For SnSe (Cmcm), the strain along [100] under uniaxial stress is sought at which the band gap equals 0.67 eV within 0.01 eV. The search uses HSE06@PBE as implemented in GPAW 26.7.0. Structural relaxation was carried out separately, with rVV10, before the present calculations were run. It should be borne in mind that the workflow permits runs at -1.5, -1, -0.5 and 0 % alone.

Starting at 0 % yields 0.80 eV. Next is −0.5 %, which gives 0.73 eV. It was chosen because the first run, at an extreme of the range, gave a value above the target, so only one side of the range was left to search. Fitting a straight line to the last two results puts the target at roughly −0.93 %. The closest setting that can be used is −1 %, and it gives 0.70 eV. The last two points, joined by a straight line, meet the target at around −1.50 %. Taking the nearest available setting, −1.5 %, the result is 0.67 eV. The result is within tolerance, which concludes the search.